We search for the biaxial strain in the (001) plane at which the density of SnO2 (rutile) equals 6.695 g/cm³ within 0.006 g/cm³, using MACE-MPA-0 in MACE 0.3.16. Runs can only be done at -1.5, -1, -0.5 and 0 %. Nothing in between is available.

The search begins at −1.5 %, with a result of 6.781 g/cm³. We know that stretching a crystal usually lowers its density. With the value so far too high, the next setting to try is −0.5 %. It gives 6.697 g/cm³. That is close enough to the target of 6.695 g/cm³, so the search stops here after two runs.